# Searching crystals of two elements for a chosen band gap

We searched 14 crystals of two elements for one with a band gap of 6.81 eV, within 0.20 eV, computing the band gap of each candidate in turn with PBEsol+SOC in the unnamed plane-wave code.

The candidates and their known mean atomic mass are as follows.

| candidate | structure | mean atomic mass (u) |
|---|---|---|
| Li2Te | antifluorite | 47 |
| SrF2 | fluorite | 42 |
| In2Pt | antifluorite | 142 |
| TiAs | P4/mmm | 61 |
| InSe | R3m | 97 |
| CdF2 | fluorite | 50 |
| Bi2Se3 | R-3m | 131 |
| InTe | rock salt | 121 |
| NiSb | NiAs type | 90 |
| CdS | zinc blende | 72 |
| MgSe | rock salt | 52 |
| TlI | CsCl type | 166 |
| LiI | rock salt | 67 |
| LaBr3 | P6_3/m | 95 |

In earlier results for crystals of two elements, the band gap was mostly smaller where the mean atomic mass was higher. The search uses this as a guide.

For In2Pt, the first candidate, the band gap is 0.00 eV. The value is below the target, and the next candidate therefore has a lower mean atomic mass. For SrF2, with 42 u, the result is 6.79 eV. SrF2 meets the target with 6.79 eV, after two runs in total.